To find where the volume per atom of Cd3SeS2 (Cm) comes to 25.608 Å³, within 0.020 Å³, we vary the biaxial strain in the (100) plane and calculate each setting with PBEsol in VASP 6.6.1. Only the settings -2.25, -1.5, -0.75 and 0 % are available for calculation.

We start at 0 % and obtain 25.907 Å³. The value so far is too high. Since stretching a crystal usually gives it more volume, the next run moves to -1.5 %, which gives 25.599 Å³. This one is within the tolerance, and the search finishes. Interpolating between the runs, exactly 25.608 Å³ would fall at about -1.456 %.